Tuning the mean nearest-neighbour distance of InTlP2 (R3m) through the biaxial strain in the (11-20) plane

The mean nearest-neighbour distance of InTlP2 (R3m) should come to 2.5741 Å, within 0.0020 Å. Runs with MACE-MPA-0+D3(BJ) in MACE 0.3.16 search for the biaxial strain in the (11-20) plane that gives it. We can run at -2, -1, 0, +1 and +2 % only.

First run at 0 %: 2.5659 Å.

Stretching a crystal usually moves its atoms apart. With the current value too low, the next setting is +2 %, which yields 2.5836 Å.

From the last two runs, a straight line points to about +0.9 %. Running at the nearest setting, +1 %, gives 2.5753 Å.

The result is within tolerance, which ends the search after three runs.